## Dependence of the surface energy of MoSi2 (P6_222) on thickness of a film with (0001) faces

Calculations with PET-OMAD-S in UPET are used to identify the thickness of a film with (0001) faces that brings the surface energy of MoSi2 (P6_222) to 2.016 J/m², within 0.007 J/m². Only the settings 6.6, 8.8, 11 and 13.1 Å are accessible to calculation.

The starting point is 11 Å, which gives 1.894 J/m².

The value falls short of the target, but one run gives no indication of the direction to take. A second run at 13.1 Å gives 1.880 J/m².

The previous run departed further from the target. The search accordingly continues at 8.8 Å, in the opposite direction, and returns 1.926 J/m².

The last step went in the right direction but not far enough. The next run is therefore made at 6.6 Å, further along, and gives 2.017 J/m².

With 2.017 J/m² at 6.6 Å, the target is reached. The search thus concluded after four runs.